The strain along [0001] under uniaxial stress that brings the mean nearest-neighbour distance of SrGaSnH (P3m1) to 2.1924 Å ± 0.0004 Å is sought, using r2SCAN in GPAW. The available settings are limited to 0, +1.5, +3 and +4.5 %. No other values can be run.

A first calculation at 0 % yields 2.1896 Å. Stretching a crystal usually moves its atoms apart. As the value is too low, +1.5 % is the next setting to try. It gives 2.1922 Å. That meets the target within the tolerance. The search stops here after two runs.